Using MACE and MACE-MPA-0, we look for the pressure at which the calculated volume per atom of MgZnGeSb2 (P-6m2) equals 26.26 Å³, allowing a deviation of 0.05 Å³. For this task, the runs have been set up at 0, 0.5, 1 and 1.5 GPa and at no other settings.

The first calculation, at 0 GPa, yields 27.19 Å³. Since the value is too high and pressure lowers the volume per atom, there is no need to test settings on the other side. The next run, at 0.5 GPa, produces 26.85 Å³. If we draw a straight line through the two most recent results, it meets the target near 1.37 GPa. We therefore run at 1.5 GPa, the closest setting we can use, and get 26.26 Å³. The result is within the accepted tolerance, so we can stop.

Taken together, the calculations above make up the following list of runs, given in chronological order.

```
pressure (GPa)	volume per atom (Å³)
0	27.19
0.5	26.85
1.5	26.26
```